The question is at which strain along [100] under uniaxial stress the mean nearest-neighbour distance of CoCu (C2/m) reaches 2.514 Å, within 0.001 Å. I answer it with MEAM calculations in LAMMPS 22 Jul 2025. I can run the calculation at -1.6, -0.8, 0, +0.8 and +1.6 % and at no other setting.

At -0.8 % the result is 2.494 Å. Status: the value is too low. From physics, stretching a crystal usually moves its atoms apart. I therefore ran +0.8 % next, which returned 2.514 Å. This value is acceptable, and I stopped the search.